Which of 11 crystals of space group Pmmm has a volume per atom of 8.33 Å³, within 0.20 Å³? Candidates are calculated one at a time with AM05 using VASP 6.6.1. The table below gives the known mean atomic mass of every candidate.

| candidate | mean atomic mass (u) |
|---|---|
| TiPtSi2 | 74.78 |
| Si2GeSnO8 | 31.29 |
| NbPtSi2 | 86.04 |
| Si3GeO8 | 23.74 |
| InCuAgRh | 97.29 |
| InCuAgRu | 96.83 |
| MnFeNiPt | 91.14 |
| Hf2Pb2N3F3 | 87.04 |
| Zr2Pb2N3F3 | 69.59 |
| CuPd3 | 95.70 |
| Ti2NbRu4W | 97.09 |

For crystals of space group Pmmm, earlier data link mean atomic mass and volume per atom. A higher mean atomic mass mostly comes with a larger volume per atom. The search follows this link.

The first crystal tried is Si2GeSnO8, with a volume per atom of 9.37 Å³. The value is too high. The next crystal, Si3GeO8, has a lower mean atomic mass of 23.74 u. The result is 8.31 Å³. This crystal meets the target. No further candidates were checked.